**Tuning the minimum direct gap of Rb2KNb3O9 (P3m1) by pressure**

We search for the pressure that brings the minimum direct gap of Rb2KNb3O9 (P3m1) to 2.392 eV, with a tolerance of 0.020 eV. Each run uses PBEsol in the unnamed plane-wave code. The choice of settings is limited to 0, 3, 6 and 12 GPa.

A first run at 0 GPa returns 2.557 eV. The first result, taken at an end of the range, was too high. This leaves only one direction open. Running with 6 GPa gives 2.287 eV.

Fitting a straight line to the last two results puts the target near 3.7 GPa. The run at 3 GPa, the nearest setting, gives 2.401 eV. This falls within the tolerance. The search is complete after three runs.

The following table summarizes every run in the order in which it was performed.

```json
[
  {"pressure (GPa)": 0, "minimum direct gap (eV)": 2.557},
  {"pressure (GPa)": 6, "minimum direct gap (eV)": 2.287},
  {"pressure (GPa)": 3, "minimum direct gap (eV)": 2.401}
]
```